# Adjustment of biaxial strain in the (010) plane toward a set volume per atom for ZrAl2PbO6 (Imm2)

This search sought the biaxial strain in the (010) plane giving ZrAl2PbO6 (Imm2) a volume per atom of 10.51 Å³, within 0.02 Å³. All runs used SevenNet-l3i5 with SevenNet. Runs were possible only at -4.5, -3, -1.5 and 0 %.

The search started at 0 %, which gave 10.85 Å³. It is known that stretching a crystal usually gives it more volume. Because the current value was too high, -1.5 % was chosen next. It gave 10.71 Å³. The last two results, joined by a straight line, pointed to about -3.6 %. The nearest setting was -3 %, which gave 10.60 Å³. A straight line through the two latest runs gave about -4.2 % for the target, so the next run was at -4.5 %, the closest available. It gave 10.52 Å³. This was close enough to 10.51 Å³ to end the search. In total it took four runs.